We want the biaxial strain in the (11-20) plane that brings the strain normal to the plane of Ti4AlInN2 (P-6m2) to -0.67 %, to within 0.20 %. Calculations with PET-OMAD-S in UPET 0.3.1 are used to find it. Calculations are available only at the following settings: -2.4, -1.2, +1.2 and +2.4 %.

We start at +2.4 % and obtain -1.42 %. So far the result is too low, and a crystal that is stretched in a plane usually gets thinner across it. The search therefore moves to +1.2 %, on the side that corrects this, and obtains -0.74 %. Since this is close enough to -0.67 %, within the tolerance, no further runs are needed. The search took two runs in total.